### Setting the volume per atom of RuMo3Si8 (Cmmm) by adjusting the strain along [010] under uniaxial stress

This section determines the strain along [010] under uniaxial stress for which RuMo3Si8 (Cmmm) attains a volume per atom of 15.337 Å³, to within 0.020 Å³, using PET-OMat-S calculations in UPET. The calculations are possible at the settings -2, -1, 0, +1 and +2 % and at no others.

The search begins at 0 %, where the result is 15.303 Å³. So far the value is too low. Since stretching a crystal usually gives it more volume, the next setting should lie on the side that corrects this, and +1 % was chosen. It gave 15.397 Å³. The search ends without a setting that meets the target of 15.337 Å³. It lies between the results of 0 % and +1 %, two neighbouring settings, and neither is close enough. The nearer one is 0 %, which gives 15.303 Å³. Joining the two results by a straight line, one would expect to reach the target at about +0.4 %.